Search for the biaxial strain in its plane that brings the electron affinity of Mg4I5Br3 (single layer) to 3.01 eV, within 0.01 eV, using PBEsol calculations in VASP 6.6.1. Only 0, +1.5, +3 and +4.5 % can be run, and nothing else is available.

Began at 0 % and got 2.75 eV. A value below the target at the end of the range leaves only one direction open. The run with +1.5 % comes next and gives 2.83 eV. From a linear estimate the target lies at about +4.9 %. The run at +4.5 %, as near as is available, gives 3.01 eV. That meets the target of 3.01 eV within tolerance. No further runs needed.